This section describes a search: at which biaxial strain in the (001) plane does the maximum zone-centre phonon frequency without LO shift of InP (zinc blende) come to 338.6 cm⁻¹, within 0.5 cm⁻¹? The calculations were done with GFN1-xTB, using tblite 0.8.0. The choice is limited to -1, -0.5, 0, +0.5 and +1 %. Runs at other settings are not possible.

We start at -0.5 % and obtain 335.7 cm⁻¹. The value is below the target. With only one point we cannot tell the direction, so we try -1 % next and get 338.4 cm⁻¹. That is close enough to the target of 338.6 cm⁻¹, and the search stops after two runs.